Among 13 crystals that contain tin, find one with a band gap of 2.3 eV (tolerance 0.1 eV). Calculations: TPSS in VASP 6.6.1, one candidate per run. All structures had been relaxed with PBEsol before these runs. Candidates and their known mean atomic mass:

```
candidate          mean atomic mass (u)
Mg6SiSn2 (Immm)                   45.70
ZrSnPb2O6 (Amm2)                  72.03
Si2Ge3Sn (Imm2)                   65.46
KSnAs (P6_3mc)                    77.58
SrTi2SnO6 (Fm-3m)                 39.81
SnSiO4 (Cmmm)                     35.13
CuSn4 (Ccce)                     107.68
Mg3Sn2O5 (I4/mmm)                 39.03
HfWGeSnO8 (Imm2)                  56.81
Co3NiSn2 (Amm2)                   78.82
SnF2 (P2_12_12_1)                 52.24
NiPd2Sn (Pmmn)                    97.56
Sr6GeSnO2 (Imm2)                  74.91
```

Going by past results for crystals that contain tin, those with a higher mean atomic mass mostly show a smaller band gap, and the candidate is chosen accordingly. I started with CuSn4. Its band gap comes out as 0.0 eV. As the value fell short of the target, HfWGeSnO8, whose mean atomic mass is lower at 56.81 u, was calculated next and gave 0.0 eV. Fell short. Next, SnSiO4, whose mean atomic mass is lower at 35.13 u, gives 2.3 eV. So this one matches 2.3 eV, and the search ends here.